Determination of the share of Cd replaced by Zn at which TaCd2N3 (C2/m) attains a specified formation energy

For TaCd2N3 (C2/m), runs with PBEsol in Quantum ESPRESSO were used to locate the share of Cd replaced by Zn that gives a formation energy of -0.426 eV/atom ± 0.004 eV/atom. Calculations are available only at the following settings: 0, 25, 50, 75 and 100 %.

The first run, at 75 %, gives -0.419 eV/atom.

As the result exceeds the target and its dependence is not yet known, a further run is made at 25 %. It gives -0.245 eV/atom.

The last step moved away from the target, so the next run is made on the other side, at 100 %. It gives -0.428 eV/atom.

As the result falls within the tolerance, the search is complete.